This problem asks for the thickness of a film with (001) faces that brings the mean nearest-neighbour distance of ZrN (rock salt) to 2.2354 Å, within 0.0010 Å. Each run is a PBEsol calculation in the unnamed plane-wave code. Runs are possible at 6.8, 11.4, 15.9 and 20.5 Å, and at no intermediate or other setting.

A first run is made at 6.8 Å. It gives 2.2138 Å. The first run, at the extreme setting, gave a value that was too low, which leaves only one direction open. The run at 11.4 Å comes next and yields 2.2350 Å. This result is acceptable within the tolerance, which ends the search.